The biaxial strain in the (001) plane at which the effective hole mass of HfTiO4 (I-4m2) attains 2.25 mₑ, within 0.05 mₑ, was located by means of r2SCAN calculations in GPAW 26.7.0. Prior to these calculations, all structures were relaxed with PBEsol. Runs are available at -2.4, -1.2, 0, +1.2 and +2.4 % and at no other settings.

The search started at 0 %, where the value obtained was 2.50 mₑ.

With the value too high and only one run available, the direction was uncertain, so a second calculation was carried out at +1.2 %. It gave 2.28 mₑ.

The result is within the tolerance, and no further runs were needed. In total the search took two runs.